The formation energy is to be calculated with SevenNet-l3i5 in SevenNet, one crystal at a time, until one of 16 crystals of space group Amm2 is found with a value of −0.57 eV/atom, within 0.10 eV/atom.

The following values of mean nearest-neighbour distance come from earlier calculations on the candidates.

\begin{tabular}{lr}
\hline
candidate & mean nearest-neighbour distance (Å) \\
\hline
Zr3SiO8 & 1.942 \\
Cu5AgSb2 & 2.588 \\
TiCo4Mo5Si6 & 2.344 \\
TaPb2BiO6 & 2.071 \\
Ca2TiSnO6 & 2.014 \\
TaWSi3Ge & 2.682 \\
KCuH2O2 & 1.411 \\
La3ScO6 & 2.263 \\
Mn3Fe2RuAs3 & 2.423 \\
Ti2NiPd3Ge3 & 2.542 \\
NiWSi & 2.406 \\
KLuSn2O6 & 2.136 \\
Ta7WCN5 & 2.166 \\
CsLaZr2O6 & 2.220 \\
CaHf2PbO6 & 2.132 \\
ZrHf3O8 & 2.068 \\
\hline
\end{tabular}

Among crystals of space group Amm2, a larger mean nearest-neighbour distance has mostly gone together with a higher formation energy in earlier results. The search uses this as a guide. We start with NiWSi. Its formation energy comes out as −0.28 eV/atom. The value is too high. We move to a smaller mean nearest-neighbour distance and take TiCo4Mo5Si6 (2.344 Å), which gives −0.53 eV/atom. With this the search is complete. This crystal meets the target of −0.57 eV/atom within the tolerance.